## Setting the strain normal to the plane of ZrTiPb2O6 (R3m) through the biaxial strain in the (0001) plane

Which biaxial strain in the (0001) plane brings the strain normal to the plane of ZrTiPb2O6 (R3m) to -0.590 %? We accept anything within 0.070 %. To find out, we run PBE in the unnamed plane-wave code. The catch is that runs exist for -1, -0.5, +0.5 and +1 % and for nothing in between.

At -0.5 %, the first run gives 0.337 %.

Right now we are too high. From physics, a crystal that is stretched in a plane usually gets thinner across it. So the next run should use +1 %. That run gives -0.631 %.

That result falls inside the tolerance. The search ends here, with two runs in total.

Between the runs, interpolation gives about +0.936 % for a value of exactly -0.590 %.